To find where the Drude plasma energy of AlCo (CsCl type) comes to 4.085 eV, within 0.010 eV, we vary the pressure and calculate each setting with vdW-DF-cx in VASP. Each candidate setting must come from this list: 0, 5, 10 and 15 GPa.

At 0 GPa, the calculation returns 4.017 eV. The search starts at an extreme setting, and the value there is too low. That leaves only one direction to go. Setting 5 GPa comes next and yields 4.079 eV. That meets the target of 4.085 eV within the tolerance, so no further runs are needed.